## A search for a target volume per atom of NbVRu2N4 (Cm) by adjusting the biaxial strain in the (001) plane

Using r2SCAN in the unnamed plane-wave code, we search for the biaxial strain in the (001) plane that gives NbVRu2N4 (Cm) a volume per atom of 9.91 Å³, within 0.02 Å³. At settings other than -1.2, 0, +1.2 and +2.4 %, no runs could be done.

We start at +1.2 %, which gives 10.01 Å³.

Up to this point the value was too high. It is known that stretching a crystal usually gives it more volume, so the search moved to 0 % and obtained 9.90 Å³. This meets the target within the tolerance, which ended the search.